For 10 crystals of two elements, the density is computed candidate by candidate with PBE in VASP until one reaches 12.5 g/cm³ within 0.5 g/cm³. Known values of mean atomic mass for all candidates are as follows.

| candidate | mean atomic mass (u) |
|---|---|
| AgP (WC type) | 69 |
| AlAs4 (Fmmm) | 65 |
| BiO4 (I-43m) | 55 |
| FePt (P4/mmm) | 125 |
| RhRu2 (P6_3/mmc) | 102 |
| B2Se (P6_3mc) | 34 |
| Rb2Ag3 (P-62m) | 99 |
| FePt2 (P-3m1) | 149 |
| LiS3 (ReO3 type) | 26 |
| PtRu2 (I4/mmm) | 132 |

Earlier results for crystals of two elements show that a higher mean atomic mass mostly accompanies a higher density. This trend guides the choice of candidates.

1. Initial candidate: PtRu2, with 15.3 g/cm³.
2. Since the result is too high, the next candidate has a lower mean atomic mass. RhRu2, with 102 u, gives 12.2 g/cm³.

The crystal therefore matches the target of 12.5 g/cm³ within tolerance, after two runs.